The search covers 8 crystals that contain nickel. Density of states near the Fermi level is calculated successively with HISS in the unnamed code until a value within 0.01 states/eV per atom of 0.55 states/eV per atom is found. Before the property calculations, each structure was relaxed with PBEsol.

The candidates and their known mean atomic mass:

```
candidate,structure,mean atomic mass (u)
CoNi8,I4/mmm,58.7
MnNi3,Cu3Au type,57.8
MnNiSi,P6_3/mmc,47.2
MnGaNi,P6_3/mmc,61.1
MnNiSn,P6_3/mmc,77.4
MnNiGe,P6_3/mmc,62.1
SrNiWAs2,I-4m2,96.0
SrTaNiAs2,I-4m2,95.4
```

In earlier results for crystals that contain nickel, mean atomic mass and density of states near the Fermi level mostly rise together: a higher mean atomic mass means a higher density of states near the Fermi level. This informs which candidate is tried.

The search starts with MnNi3, which gives 0.22 states/eV per atom. The value is too low. SrNiWAs2, whose mean atomic mass is higher at 96.0 u, is calculated next and gives 0.55 states/eV per atom. This crystal fits the search, which ends after two runs.